**Locating the pressure at which Ca2SiO4 (I4/mmm) attains a given density**

For Ca2SiO4 (I4/mmm), the question is which pressure brings the density to 3.798 g/cm³, within 0.020 g/cm³. This is answered by calculations with rMS-RPBEl in VASP. Runs are limited to 0, 4, 8 and 16 GPa, and no intermediate settings are available.

The initial calculation at 0 GPa yields 3.703 g/cm³. Physically, pressure raises the density. As the value so far is too low, the next run was made with 4 GPa, which yields 3.797 g/cm³. The result is within the tolerance of the target value, so no further runs are needed.